The question is at which pressure the minimum direct gap of CaHfSO2 (P4/mmm) comes to 4.253 eV, within 0.004 eV. The runs use G0W0@PBE in ABINIT 10.8.3. Before these calculations, the structures had been relaxed with PBE. Only the settings 0, 3, 6 and 9 GPa can be computed.

Start at 0 GPa. The run gives 4.277 eV. Run 1 was at an end of the available range. The value was too high. The search continues on the one remaining side. Setting 6 GPa gives 4.228 eV. A straight line through the last two runs reaches the target at about 2.9 GPa. The nearest available setting is 3 GPa. It gives 4.251 eV. This is within the tolerance. The search ends.